Search among crystals of two elements for a given maximum zone-centre phonon frequency without LO shift

Which of 11 crystals of two elements has a maximum zone-centre phonon frequency without LO shift of 342.8 cm⁻¹, within 10.0 cm⁻¹? The maximum zone-centre phonon frequency without LO shift is calculated for one candidate at a time with RPBE in VASP 6.6.1.

The mean atomic mass of each candidate is already known and is listed below.

```
candidate    structure  mean atomic mass (u)
CaCd         CsCl type                    76
GaAs       zinc blende                    72
Al2Mo           I4/mmm                    50
ZrN          rock salt                    53
ScBi         rock salt                   127
ZrOs         CsCl type                   141
InSb       zinc blende                   118
TiSi              Cmmm                    38
TiH2            I4/mmm                    17
SiGe7             Pmm2                    67
PtGe       zinc blende                   134
```

The choice is guided by earlier results for crystals of two elements, in which a higher mean atomic mass is mostly accompanied by a lower maximum zone-centre phonon frequency without LO shift.

Starting with CaCd, one obtains 131.1 cm⁻¹.

With the result below the target, Al2Mo follows, having a mean atomic mass of 50 u, which is lower. Its result is 300.8 cm⁻¹.

From the last two results, a linear estimate suggests a mean atomic mass of about 44 u. The remaining candidate nearest to this is TiSi (38 u), giving 344.6 cm⁻¹.

As the value meets the target of 342.8 cm⁻¹ within the tolerance, the search ends with this crystal.